Calculations with PBEsol, performed in Quantum ESPRESSO 7.5 for one candidate at a time, are used to find which of 13 crystals that contain magnesium has a band gap of 1.138 eV to within 0.100 eV.

The mean atomic mass of each candidate is already known and is listed below.

| candidate | structure | mean atomic mass (u) |
|---|---|---|
| MgZnCd2Se4 | Amm2 | 78.80 |
| MgTi2P2O10 | P2_1/c | 22.80 |
| SrMgOsO4 | I4mm | 52.31 |
| MgO | wurtzite | 20.15 |
| SrMg2Pb | P4/mmm | 85.86 |
| MgPb3Se2S2 | Cm | 108.50 |
| Mg2ZnNiSn2 | R3m | 68.35 |
| Mg2Zn2Te2SeS | Pm | 68.20 |
| Mg2Zn4CdSnO8 | P1 | 41.83 |
| MgZrInRu | P4mm | 82.85 |
| CaMg7O2F12 | Pm | 21.37 |
| Mg6TeS5 | P3m1 | 36.14 |
| Mg2VBiN4 | I-4m2 | 45.57 |

Earlier results for crystals that contain magnesium show that those with a higher mean atomic mass mostly have a smaller band gap. This guides the choice of candidates.

1. The first candidate is Mg2VBiN4, with a calculated band gap of 0.000 eV.
2. The value is below the target. A lower mean atomic mass is therefore sought, and MgTi2P2O10 (22.80 u) is calculated next, giving 3.268 eV.
3. According to a linear estimate based on the last two results, the target corresponds to a mean atomic mass of about 37.64 u. Mg6TeS5, at 36.14 u, is the closest candidate remaining and gives 1.073 eV.

This crystal therefore meets the target of 1.138 eV, and the search concludes after three runs.